**Tuning the mean nearest-neighbour distance of Ba5In4Te4S7 (Imm2) by biaxial strain in the (001) plane**

Runs with PBEsol in VASP search for the biaxial strain in the (001) plane that brings the mean nearest-neighbour distance of Ba5In4Te4S7 (Imm2) to 2.7083 Å, within 0.0008 Å. Runs are possible only at -1, 0, +1 and +2 %.

Starting at 0 % yields 2.6977 Å. Current value: too low. It is known that stretching a crystal usually moves its atoms apart. Accordingly, +2 % comes next and gives 2.7082 Å. This lies within the tolerance. Done in two runs.